**Ta2Si (I4/mcm): setting the c-axis product of resistivity and mean free path by changing the pressure**

At which pressure does the c-axis product of resistivity and mean free path of Ta2Si (I4/mcm) reach 14.56 ×10⁻¹⁶ Ω m², within 0.06 ×10⁻¹⁶ Ω m²? Calculations with PBEsol in VASP answer this. Only the values 0, 4, 8, 12 and 16 GPa can be sampled in the calculations.

A first run at 4 GPa yields 15.66 ×10⁻¹⁶ Ω m². This is too high. One run does not show which way to go, so a second run is made at 0 GPa. It gives 16.17 ×10⁻¹⁶ Ω m². A linear estimate from the last two runs puts the target near 12.6 GPa. The closest setting is 12 GPa. It gives 14.66 ×10⁻¹⁶ Ω m². The value moved toward the target but did not reach it. The next run goes further, to 16 GPa. It gives 14.52 ×10⁻¹⁶ Ω m². The value is within the tolerance. No further runs are needed. The search took four runs.